### Finding the pressure that gives HfNb3N4 (R-3m) a chosen lattice parameter c

This section describes a search: at which pressure does the lattice parameter c of HfNb3N4 (R-3m) come to 30.4317 Å, within 0.0100 Å? The calculations were done with PBEsol, using VASP. We can run the calculation at 0, 2, 4, 6 and 8 GPa, and at no other setting.

The search begins at 0 GPa, with a result of 30.5476 Å. The result so far is too high, and pressure usually shortens the lattice parameters. On that basis the search continues with 2 GPa, which returns 30.4859 Å. From the last two runs, a linear estimate gives about 3.8 GPa. At 4 GPa, the nearest available setting, the result is 30.4258 Å. The result lies within the tolerance, which completes the search after three runs.